The question addressed here is which pressure brings the minimum direct gap of ZrGePb2N4 (Cm) to 2.19 eV, to within 0.02 eV, and it is answered by a series of revPBE calculations with GPAW. All calculations start from crystal structures that had been relaxed beforehand with PBEsol. Within the present set of calculations, the setting can take only the values 0, 5, 10, 15 and 20 GPa, and values in between are not accessible.

At 0 GPa, the starting point of the search, the result is 2.33 eV. With the first run placed at the outermost setting and its result above the target, every remaining candidate lies on one side. The next step is 5 GPa, and it gives 2.18 eV. This lies within the tolerance around the target of 2.19 eV, so the search ends here after two runs. An interpolation between the calculated points indicates that the value would equal 2.19 eV at roughly 4.67 GPa.